At which biaxial strain in the (0001) plane does the strain normal to the plane of CdPbTe2 (R-3m) come to 1.6 %, within 0.2 %? Calculations with LDA, run in SIESTA, are used to find out. Calculations are available only at -1.5, -0.75, +0.75 and +1.5 %.

Starting at +1.5 %, the result is −1.7 %.

At this stage the result is too low. It is known that a crystal that is stretched in a plane usually gets thinner across it, so the search moved to −0.75 %, which gave 0.9 %.

The last two runs, joined by a straight line, reach the target at approximately −1.36 %. The next run is therefore at −1.5 %, which gives 1.7 %.

The result is within the tolerance, and no further runs are needed.